The question is which of 11 crystals that contain scandium has an effective electron mass of 0.14 mₑ, within 0.03 mₑ. I calculate the effective electron mass for one candidate at a time with LDA in GPAW. The geometries had been relaxed with PBE before I ran these calculations.

From earlier calculations I already have the minimum direct gap for every candidate:

| candidate | structure | minimum direct gap (eV) |
|---|---|---|
| ScGa5N6 | Cm | 2.055 |
| ScInN2 | R-3m | 2.293 |
| ScGa5N6 | P3m1 | 1.980 |
| ScTa2AlO8 | Imm2 | 2.583 |
| ScInO3 | R3c | 2.594 |
| Sc2Ga3InN6 | Amm2 | 0.732 |
| ScGaO3 | R3c | 3.555 |
| Sc2SiGeO7 | Cm | 4.375 |
| ScGa3In4N8 | Pm | 0.478 |
| ScInN2 | P3m1 | 0.820 |
| YScAl2O6 | P-3m1 | 4.035 |

Earlier results for crystals that contain scandium show that those with a larger minimum direct gap mostly have a larger effective electron mass. I use this to guide the choice of the next candidate. I begin with ScGa3In4N8 and obtain an effective electron mass of 0.09 mₑ. The last value is too low. I continue with Sc2Ga3InN6, whose minimum direct gap of 0.732 eV is larger, and get 0.13 mₑ. The result is close enough to 0.14 mₑ, so this crystal is my answer.